Aim: find which of 12 crystals that contain hafnium has a formation energy of −2.1792 eV/atom, within 0.1000 eV/atom. The formation energy is calculated with r2SCAN in the unnamed plane-wave code, one candidate at a time. For every candidate, the mean atomic mass is known in advance. It is listed below.

\begin{tabular}{lrr}
\hline
candidate & structure & mean atomic mass (u) \\
\hline
HfSnPb2O6 & P4/mmm & 81 \\
HfRh3 & Cu3Au type & 122 \\
ScHfTiCuO6 & R3 & 43 \\
HfMoO5 & Pmc2\_1 & 51 \\
HfTaMoC3 & P3m1 & 82 \\
Hf2TiO6 & C222 & 56 \\
Hf2Ni3S2 & R-3m & 85 \\
HfTi3O8 & P-42m & 38 \\
HfCrCN & P3m1 & 64 \\
ZrHf2CN2 & C2 & 81 \\
HfSi3O8 & C222 & 33 \\
HfMoSi & Ima2 & 101 \\
\hline
\end{tabular}

For crystals that contain hafnium, earlier results link mean atomic mass and formation energy. A higher mean atomic mass mostly comes with a higher formation energy. The choice below follows this.

HfTaMoC3 is calculated first. The formation energy is −0.6170 eV/atom. The last result is too high, so the search moves to a lower mean atomic mass. HfMoO5 (51 u) gives −2.5573 eV/atom. A linear estimate places the target near a mean atomic mass of 57 u. The next candidate is Hf2TiO6 (56 u), the closest of those remaining, with a result of −3.3322 eV/atom. Hf2TiO6 moved the value away from the target, against the rule of thumb. The mean atomic mass alone does not decide the result. The search continues. Since we are below the target, we choose a crystal with a higher mean atomic mass. HfSnPb2O6, at 81 u, gives −2.1423 eV/atom. It meets the target of −2.1792 eV/atom within the tolerance. The search stops after four runs.